The aim is a crystal with a formation energy of -1.889 eV/atom, within 0.090 eV/atom, chosen from 11 crystals that contain lead. Candidates are calculated one by one with r2SCAN in VASP 6.6.1. The table below lists the mean nearest-neighbour distance of every candidate, taken from earlier calculations.

| candidate | mean nearest-neighbour distance (Å) |
|---|---|
| Si5GePb2 (Cmm2) | 2.4667 |
| Pb2SeS3 (Fmm2) | 2.4607 |
| Li2CdPb (F-43m) | 2.9907 |
| PbZrO3 (Pnma) | 2.1943 |
| Cd2SnPbP4 (I-4) | 2.5499 |
| Nb2Pb3O8 (C2) | 1.9783 |
| GdRu2Pb2 (I4/mmm) | 2.7998 |
| HgPbTeS (P3m1) | 2.7767 |
| CdPb3Te2Se2 (P2_1/m) | 3.0162 |
| CaPbO3 (I4/mcm) | 2.2119 |
| Cu4Hg2GePbSe2S6 (Cm) | 2.3461 |

Within crystals that contain lead, earlier results point to a trend: the mean nearest-neighbour distance and the formation energy mostly increase together. I choose the next candidate with this in mind.

Starting with Nb2Pb3O8, I get -2.180 eV/atom. That is too low, so I turn to a crystal with a larger mean nearest-neighbour distance: PbZrO3, at 2.1943 Å. It gives -2.755 eV/atom. With PbZrO3 the value went the wrong way, contrary to the rule of thumb. Clearly the mean nearest-neighbour distance does not decide everything, and the search continues. Since the value lies below the target, I choose a crystal with a larger mean nearest-neighbour distance. This is Si5GePb2 (2.4667 Å), which gives 0.266 eV/atom. From a linear estimate based on the last two results, the target should lie near a mean nearest-neighbour distance of 2.2724 Å. The closest remaining candidate is CaPbO3 (2.2119 Å). It gives -1.856 eV/atom. That is within the tolerance, so this is the crystal I was looking for.